We had 14 crystals of four elements and wanted one with a maximum zone-centre phonon frequency without LO shift of 559.5 cm⁻¹, give or take 40.0 cm⁻¹. Each candidate took its own MACE-MPA-0 calculation in MACE 0.3.16, one after the other. From earlier calculations we already had the volume per atom of each candidate, listed below.

<table>
<tr><th>candidate</th><th>volume per atom (Å³)</th></tr>
<tr><td>GaCoNiCu (F-43m)</td><td>11.78</td></tr>
<tr><td>TaAlGe2O6 (Fm-3m)</td><td>11.61</td></tr>
<tr><td>Zr2HfTaN4 (P-6m2)</td><td>11.63</td></tr>
<tr><td>Ta2NbSiC2 (I4mm)</td><td>13.98</td></tr>
<tr><td>Au4SiPbSb4 (Amm2)</td><td>26.53</td></tr>
<tr><td>EuAlPtGe2 (Imm2)</td><td>20.31</td></tr>
<tr><td>Ta2NbMoC4 (Cmm2)</td><td>11.35</td></tr>
<tr><td>LiLaCu4Ge4 (P4mm)</td><td>17.79</td></tr>
<tr><td>Li4SiCO6 (C2)</td><td>10.63</td></tr>
<tr><td>Mg2Hg2SeS3 (R3m)</td><td>26.12</td></tr>
<tr><td>LaSc2S4Br (P4/mmm)</td><td>30.11</td></tr>
<tr><td>In4Sb2AsP (Cm)</td><td>32.01</td></tr>
<tr><td>RbScNb2O6 (I-42m)</td><td>12.79</td></tr>
<tr><td>BaGaSnH (P3m1)</td><td>24.32</td></tr>
</table>

Earlier results for crystals of four elements showed that those with a larger volume per atom mostly had a lower maximum zone-centre phonon frequency without LO shift. We used that to guide the choice.

1. We started with In4Sb2AsP, which gave 284.2 cm⁻¹.
2. With the result below the target, we chose Mg2Hg2SeS3, which had a smaller volume per atom at 26.12 Å³, and got 348.1 cm⁻¹.
3. Since the result was below the target, we moved to a smaller volume per atom and took EuAlPtGe2 (20.31 Å³), which gave 300.1 cm⁻¹.
4. EuAlPtGe2 broke the rule of thumb and moved away from the target, so more than volume per atom was at play. The search went on. To bring the value up, the next pick had a smaller volume per atom. It was Ta2NbSiC2, whose volume per atom was 13.98 Å³, and the result was 535.6 cm⁻¹.

This was the crystal we wanted, so we stopped there.